**Finding the biaxial strain in the (0001) plane that gives Mo2Se3S (P-6m2) the wanted density**

For Mo2Se3S (P-6m2), the density should come to 6.564 g/cm³, within 0.007 g/cm³, and the task is to find the biaxial strain in the (0001) plane that does this. Calculations are made with MACE-MPA-0+D3(BJ) in MACE 0.3.16. The calculations can be set up at -1.5, -1, -0.5 and 0 %, and at no other settings.

First run: at 0 %, the value is 6.513 g/cm³. The value so far is too low. Since stretching a crystal usually lowers its density, the next run moves to -1 %, which gives 6.611 g/cm³. A linear estimate from the last two points puts the target near -0.52 %. I run at -0.5 %, the closest setting, and get 6.561 g/cm³. This lies within the tolerance of the target, so the search ends here.